For NaLiNb2O6 (R3), the pressure giving a lattice parameter c of 13.74 Å within 0.01 Å is located by calculations with PBEsol in Quantum ESPRESSO. Calculations are available only at the following settings: 0, 2, 4 and 8 GPa.

At 0 GPa, the first run yields 13.81 Å. It is known that pressure usually shortens the lattice parameters. As the value was too high, the search moved to 2 GPa, and the result was 13.74 Å. The deviation from the target is within the tolerance. The search therefore ends.